The task is to find the biaxial strain in its plane at which the maximum zone-centre phonon frequency without LO shift of Ga2SeS (single layer) reaches 335 cm⁻¹, within 2 cm⁻¹. Calculations with PBEsol in GPAW 26.7.0 answer it. Settings are fixed in advance. They are 0, +1.5, +3 and +4.5 %, and runs are possible at these only.

The search starts at 0 %. The result is 347 cm⁻¹. Run one sat at the edge of the available settings. It came out too high. The remaining candidates all lie on one side. Next is +1.5 %. Its value is 336 cm⁻¹. That is close enough to 335 cm⁻¹. No further runs are needed.